Adjusting strain along [001] under uniaxial stress to reach a target volume per atom for Si3GeSn2 (Cm)

At which strain along [001] under uniaxial stress does the volume per atom of Si3GeSn2 (Cm) reach 25.25 Å³, within 0.01 Å³? I answer this with MACE-MPA-0 calculations in MACE. Only the following settings can be used for a run: -2.25, -1.5, -0.75 and 0 %.

The first run, at -0.75 %, gives 25.31 Å³. The value so far is too high. Since stretching a crystal usually gives it more volume, I moved to -1.5 %, which gave 25.25 Å³. The value is within the tolerance, which completes the search in two runs.